### Finding a target effective electron mass among crystals of four elements

Which of 10 crystals of four elements has an effective electron mass of 1.945 mₑ, within 0.020 mₑ? I calculated the effective electron mass with WC in SIESTA, one candidate at a time. All calculations start from structures that I relaxed earlier with PBEsol. The following table shows, for every candidate, the band gap known from earlier calculations.

| candidate | band gap (eV) |
|---|---|
| LuScSi2O7 (C2) | 4.673 |
| Ca2TiSnO6 (P4/mmm) | 1.788 |
| AlAgTeS (I2_12_12_1) | 1.049 |
| Sr2ZrHfO6 (P4/mmm) | 3.401 |
| MgAlInO4 (R3m) | 2.535 |
| AlGa2As2P (C2) | 1.342 |
| NaLaTi2O6 (P4/mmm) | 1.915 |
| CaSn2PbO6 (Pmm2) | 1.081 |
| Sc3AlGa2N6 (Cm) | 2.727 |
| Li16Ta2P8O (R-3) | 1.775 |

For crystals of four elements, earlier results indicate that a larger band gap mostly goes with a larger effective electron mass, and I chose the candidates with this in mind.

The first candidate is Sr2ZrHfO6, and its effective electron mass comes out as 0.472 mₑ.

Too low, so I looked for a larger band gap and took LuScSi2O7 (4.673 eV). The result is 1.957 mₑ.

So this is the crystal that the search was meant to find, reached after two runs.